The target is a band gap of 2.5 eV ± 0.1 eV. Among 9 crystals that contain magnesium, candidates are calculated one by one using PBEsol (Quantum ESPRESSO 7.5). All structures had been relaxed with LDA prior to these calculations.

Known values of mean atomic mass for all candidates are as follows.

```
candidate	mean atomic mass (u)
Mg2Cu3Au (R-3m)	72.70
Mg2Co3Ni3C2 (P-4m2)	42.55
Mg2CdO3 (P-3m1)	34.84
MgO (P4_2/mnm)	20.15
Mg3ZnS4 (P3m1)	33.32
MgO (zinc blende)	20.15
Mg2ZnCu3 (R-3m)	50.77
Mg4SiGe3N8 (P1)	28.45
LaMgSi (I4_1md)	63.77
```

Earlier results for crystals that contain magnesium show that a higher mean atomic mass mostly accompanies a smaller band gap. This trend guides the choice of candidates.

The first calculation, for Mg4SiGe3N8, yields 3.3 eV.

The next candidate, Mg2Co3Ni3C2, has a higher mean atomic mass of 42.55 u, chosen because the last result was too high. Its result is 0.0 eV.

Linear estimate: mean atomic mass of about 31.87 u. Among the remaining candidates, Mg3ZnS4 (33.32 u) is nearest and yields 2.7 eV.

The last two points, taken as linear, give a mean atomic mass of about 34.00 u for the target. The nearest remaining candidate, Mg2CdO3 with 34.84 u, gives 2.2 eV.

Over four runs, the search yields no match. A mean atomic mass between 33.32 u and 34.84 u is indicated for the sought crystal by the data obtained and by the search rule. Among the untried candidates, none lies within these bounds. Mg3ZnS4 gives the closest result, 2.7 eV.